The question was at which strain along [001] under uniaxial stress the minimum optical phonon frequency of Li2O (antifluorite) would reach 443 cm⁻¹, within 2 cm⁻¹. Calculations with BEEF-vdW in VASP were used to answer it. Only the settings 0, +1.5, +3 and +4.5 % were open to calculation.

A first run was made at +4.5 %. It gave 382 cm⁻¹.

A value that was too low came from the first run, which had used the outermost setting. This left settings on a single side, and the run with +3 % that came next gave 400 cm⁻¹.

A linear estimate from the last two runs placed the target near -0.6 %. The run was made at the nearest available setting, 0 %, and gave 448 cm⁻¹.

The runs at 0 % and +3 % enclosed the target. The next setting, +1.5 %, was taken from between them and gave 440 cm⁻¹.

Neither of the neighbouring settings 0 % and +1.5 % gave a result within the tolerance, although the target of 443 cm⁻¹ lay between them. Of the two, +1.5 % was closer, with 440 cm⁻¹. By a straight line between the results, the target corresponded to about +0.9 %.